Finding the biaxial strain in the (0001) plane that gives SnPb2I6 (P3m1) a chosen mean nearest-neighbour distance

Our target is a mean nearest-neighbour distance of 3.259 Å for SnPb2I6 (P3m1), with a tolerance of 0.002 Å. The setting we vary is the biaxial strain in the (0001) plane, and each run uses rev-vdW-DF2 in VASP. The available settings are 0, +1.5, +3 and +4.5 %. Calculations at any other setting cannot be requested.

The search begins with a run at 0 %, which gives 3.234 Å. The next run uses +3 %. It was chosen because the value so far is too low and because stretching a crystal usually moves its atoms apart. The result is 3.254 Å. The result moved toward the target without reaching it, so the next run goes further, to +4.5 %, and gives 3.265 Å. No available setting meets the tolerance. The neighbouring settings +3 % and +4.5 % bracket the target of 3.259 Å, yet both miss it. Of these, +3 % comes closest with 3.254 Å. Interpolating linearly between their results puts the target at about +3.7 %.